For Sc6InN7 (Immm), the aim is a change in volume per atom of −1.43 %, within 0.20 %, by adjusting the pressure. Each run is calculated with MACE-MPA-0 in MACE 0.3.16. Runs could be performed at 3, 6, 9 and 12 GPa and at no other settings.

The first run, at 6 GPa, gives −2.94 %. The value falls short of the target, and the way to go is not yet known. A run at 12 GPa gives −5.38 %. A linear estimate from the last two runs puts the target near 2.3 GPa. The closest setting available is 3 GPa, which gives −1.54 %. The result meets the target of −1.43 % within the tolerance, so the search stops here.